Which of 10 crystals of four elements has a minimum direct gap of 1.717 eV, within 0.040 eV? We answer this by calculating one candidate at a time with HSEsol in VASP. All structures come from a preceding relaxation carried out with rVV10. Each candidate is listed below with its mean atomic mass, which is known in advance.

```
candidate           mean atomic mass (u)
PbAs2Te2Se2 (R-3m)                 110.0
Al4TeSeS2 (P3m1)                    47.3
GeBi2Sb2S7 (P3m1)                   79.9
GeBi2Te2S2 (R3m)                   115.7
AlB2PN2 (Cm)                        17.9
Mo4Te3Se4S (Pm)                     92.9
PtGeSe2S2 (P2/m)                    81.6
GaInSeS (P-6m2)                     73.9
BaAlSiH (P3m1)                      48.4
CaAlSiH (P3m1)                      24.0
```

To guide the choice, we rely on a trend seen in earlier results for crystals of four elements: where the mean atomic mass is higher, the minimum direct gap is mostly smaller.

Run 1: AlB2PN2, which gives 2.341 eV.

We are above the target and go to a higher mean atomic mass: the calculation for BaAlSiH, with a mean atomic mass of 48.4 u, yields 1.622 eV.

A straight line through the last two results puts the target at a mean atomic mass of about 44.4 u. Of the remaining candidates, Al4TeSeS2 (47.3 u) comes nearest. It gives 1.885 eV.

After three runs, the search comes to an end without finding the crystal. With a target of 1.717 eV, the results and the guiding rule narrow the mean atomic mass to the range from 47.3 u to 48.4 u. None of the candidates not yet computed lies inside it. The result closest to the target was that of BaAlSiH, at 1.622 eV.